For EuZnSi (Immm), the question is which biaxial strain in the (100) plane gives an in-plane stress of 1.09 GPa within 0.20 GPa. It is answered with PBEsol calculations, run in VASP. Runs are possible at -1.6, -0.8, +0.8 and +1.6 %, and not at any setting in between.

A first run is made at −0.8 %. It gives −1.14 GPa. It is known that more stretching needs more tensile stress. As the value obtained so far is too low, the search moves to +1.6 %, and the result there is 2.06 GPa. The last two results, joined by a straight line, reach the target at about +0.87 %. A run at +0.8 %, the nearest setting, gives 1.07 GPa. At +0.8 %, the value of 1.07 GPa meets the target of 1.09 GPa, after three runs.